For GeTe (R3m), the pressure is sought at which the Poisson's ratio equals 0.2095 within a tolerance of 0.0007. The Poisson's ratio is calculated with PBEsol using VASP. Calculations are available only at 0, 1.5, 3 and 4.5 GPa.

At 0 GPa, the starting point, the calculation gives 0.1998.

A value that is too low at the very edge of the range leaves only one direction open. Accordingly, 3 GPa is tried next, with a result of 0.2098. This lies within the tolerance, and no further runs are required.